The search covers 12 crystals that contain zinc and seeks a band gap of 3.40 eV, within 0.10 eV, using PBE+D3(BJ) in GPAW 26.7.0 for one candidate after another. The geometries rest on a prior relaxation with PBE, a different method from the one used for the values.

The candidates and their known mean atomic masses are as follows.

```json
[
  {"candidate": "Zn3P2 (P4_2/nmc)", "mean atomic mass (u)": 51.6},
  {"candidate": "Cs2ZnPbBr6 (I4/m)", "mean atomic mass (u)": 101.8},
  {"candidate": "ZnPbAsP (I2_12_12_1)", "mean atomic mass (u)": 94.6},
  {"candidate": "Cs2ZnSnBr6 (I4/m)", "mean atomic mass (u)": 92.9},
  {"candidate": "ZnGeO3 (C2/c)", "mean atomic mass (u)": 37.2},
  {"candidate": "Mg3ZnO4 (Cmmm)", "mean atomic mass (u)": 25.3},
  {"candidate": "MgZn6CdO8 (Imm2)", "mean atomic mass (u)": 41.1},
  {"candidate": "Mg5ZnO6 (C2/m)", "mean atomic mass (u)": 23.6},
  {"candidate": "ZnO (rock salt)", "mean atomic mass (u)": 40.7},
  {"candidate": "LiZnSb (P6_3mc)", "mean atomic mass (u)": 64.7},
  {"candidate": "Zn3SiO5 (R3m)", "mean atomic mass (u)": 33.8},
  {"candidate": "ZnBe3O4 (Amm2)", "mean atomic mass (u)": 19.6}
]
```

Among crystals that contain zinc, a higher mean atomic mass mostly goes with a smaller band gap, according to earlier results. The search uses this to choose candidates.

The first candidate is MgZn6CdO8. Its band gap is 0.87 eV.

The value is too low, so ZnBe3O4, with a lower mean atomic mass of 19.6 u, comes next and gives 3.54 eV.

By a linear estimate, the target corresponds to a mean atomic mass of about 20.7 u. Of the candidates left, Mg5ZnO6 with 23.6 u comes closest and returns 3.41 eV.

This matches the target of 3.40 eV, and the search ends after three runs.